Picking, from films with (11-20) faces that contain tellurium, a crystal with a chosen electron affinity

We are given 9 films with (11-20) faces that contain tellurium and need one with an electron affinity of 3.27 eV, to within 0.03 eV. Candidates are calculated one by one using HSE06 in VASP. These values were computed on structures relaxed beforehand with r2SCAN. Earlier calculations give the following values of band gap for the candidates.

| candidate | crystal structure | film | band gap (eV) |
|---|---|---|---|
| Cd4Te2SeS(11-20) | R3m | 6.6 Å | 2.31 |
| ZnHg4Te5(11-20) | R3m | 4.5 Å | 2.10 |
| GaHgSbTe(11-20) | R3m | 4.4 Å | 1.84 |
| Zn2TeSe(11-20) | R3m | 6.2 Å | 2.59 |
| ZnCd4Te4Se(11-20) | R3m | 4.5 Å | 2.78 |
| HgCdTe2(11-20) | P3m1 | 4.6 Å | 2.60 |
| MgHg2Te2S(11-20) | P3m1 | 8.9 Å | 1.85 |
| CdPb4Te4S(11-20) | R3m | 6.6 Å | 0.77 |
| Pb2TeS(11-20) | R-3m | 6.5 Å | 0.24 |

For films with (11-20) faces that contain tellurium, a larger band gap mostly goes with a smaller electron affinity, as earlier results show. We use this to choose.

The first candidate is Pb2TeS(11-20), whose electron affinity comes out as 4.36 eV. To bring the result down, the search picks a crystal with a larger band gap: Zn2TeSe(11-20) (2.59 eV). It gives 3.39 eV. Too high, then. Next is ZnCd4Te4Se(11-20), whose band gap of 2.78 eV is larger, and it yields 3.19 eV. A straight line through the last two results puts the target at a band gap of about 2.70 eV. Of the remaining candidates, HgCdTe2(11-20) (2.60 eV) comes nearest and gives 3.26 eV. Since this crystal meets the target, the search is complete after four runs.